Among 14 crystals of three elements, we look for one whose minimum optical phonon frequency equals 198.05 cm⁻¹ to within 5.00 cm⁻¹. The minimum optical phonon frequency is calculated with PET-OMat-S in UPET, one candidate after another. Before starting, we list the bulk modulus of each candidate, which is known from earlier calculations.

```
candidate          bulk modulus (GPa)
Ti5Al3N8 (C2/m)                   259
Cu2AgSn (Ama2)                     91
NbAlCo2 (P4/mmm)                  185
MnNi6Pt (Fm-3m)                   199
Hf2NCl (P-6m2)                    125
MnFe3Pd4 (I4/mmm)                 149
Sc4Al3N7 (Cm)                     206
Al2CuRh (Heusler)                 152
Al5In3Au4 (P-42m)                  81
La2CuAu (P4/mmm)                   58
Pd4SiGe3 (R3)                     120
HfIrSi2 (Pmma)                    154
CoNi2Cu (P4mm)                    184
Ga3In2Sb5 (R3m)                    40
```

Among crystals of three elements, a higher bulk modulus has mostly gone together with a higher minimum optical phonon frequency in earlier results. We use this trend to decide which candidate to try next.

Beginning with Cu2AgSn, we find a minimum optical phonon frequency of 48.42 cm⁻¹. Since the value is too low, the search turns to a higher bulk modulus, choosing Ti5Al3N8 (259 GPa). It gives 194.73 cm⁻¹. The result lies close enough to the target of 198.05 cm⁻¹, and this crystal is therefore the one sought.